**Tuning the volume per atom of TlAgTe (Pnma) by biaxial strain in the (001) plane**

At what biaxial strain in the (001) plane does TlAgTe (Pnma) have a volume per atom of 28.915 Å³, within 0.020 Å³? Calculations with PBE in VASP answer this. Runs exist for -0.8, 0, +0.8 and +1.6 % only.

At 0 %, the starting point, the result is 29.046 Å³.

It is known that stretching a crystal usually gives it more volume. With the current value too high, the next run uses −0.8 % and yields 28.904 Å³.

The search is complete after two runs, since the result lies within the tolerance.

By interpolation, the setting for exactly 28.915 Å³ is about −0.738 %.